The share of Al replaced by In at which Al6WO12 (R-3) attains a specified mean nearest-neighbour distance

The aim is to find the share of Al replaced by In at which Al6WO12 (R-3) attains a mean nearest-neighbour distance of 1.97 Å (tolerance 0.01 Å). Calculations with PBEsol in VASP are used to answer this. The runs were restricted to 0, 33.3, 50, 83.3 and 100 %, and no other settings can be evaluated.

Starting at 100 %, the value obtained is 2.02 Å.

An extreme setting was used for the first run, and the resulting value exceeded the target. The remaining settings all lie on one side of it. Of these, 50 % came next and gave 1.92 Å.

A straight line through the last two runs reaches the target at about 75 %. The nearest available setting, 83.3 %, gives 1.97 Å.

The value is sufficiently close to the target of 1.97 Å, and the search is complete after three runs.

For reference, every run from the preceding account is given below in the sequence in which it was made.

```
share replaced (%),mean nearest-neighbour distance (Å)
100,2.02
50,1.92
83.3,1.97
```